Using PBE in Quantum ESPRESSO, we calculate the net spin moment per atom of 10 crystals that contain iron one at a time until we find one at 1.72 μB, within 0.05 μB. We start from the density of states near the Fermi level of each candidate, which earlier calculations provide:

| candidate | structure | DOS within 0.2 eV of the Fermi level (states/eV per atom) |
|---|---|---|
| Sr2FeOsO6 | P4/mmm | 0.4 |
| FeNi | WC type | 0.8 |
| FeNiAuPt | Pmmm | 0.9 |
| FeRu | CsCl type | 1.5 |
| La2CrFeO6 | P4/mmm | 0.5 |
| MnFe2 | CdI2 type | 1.2 |
| LiFePd2O4 | C2/m | 0.5 |
| FeNi2Rh | Pmm2 | 0.9 |
| Fe2Co3 | I4/mmm | 0.7 |
| Fe3SnPb | R-3m | 0.6 |

Earlier results for crystals that contain iron show that those with a higher density of states near the Fermi level mostly have a larger net spin moment per atom. We use this to guide the choice of candidates.

Our first calculation was for Fe3SnPb. Its net spin moment per atom is 1.31 μB.

That is too low, so the next candidate should have a higher density of states near the Fermi level. We chose FeNiAuPt, whose density of states near the Fermi level is 0.9 states/eV per atom, and it gives 1.09 μB.

Here the rule of thumb fails. FeNiAuPt moves away from the target, so more than the density of states near the Fermi level matters. Since the value is too low, we picked MnFe2, which has a higher density of states near the Fermi level of 1.2 states/eV per atom. The result is 1.75 μB.

That matches the target of 1.72 μB within the tolerance, and the search ends after three runs.